The target is a density of 6.712 g/cm³ ± 0.006 g/cm³ for GaAgHg2Te4 (I-42m). The biaxial strain in the (001) plane is varied and each setting is evaluated with PET-OMat-S in UPET 0.3.1. Calculations are available only at the following settings: -2.25, -1.5, -0.75 and 0 %.

At 0 %, the initial calculation yields 6.598 g/cm³.

It is known that stretching a crystal usually lowers its density. As the value so far is too low, the search moves to −0.75 %, which gives 6.631 g/cm³.

From a straight line through the last two runs, the target lies at about −2.59 %. The run at −2.25 %, the closest available setting, gives 6.708 g/cm³.

With this result inside the tolerance, the search concludes after three runs.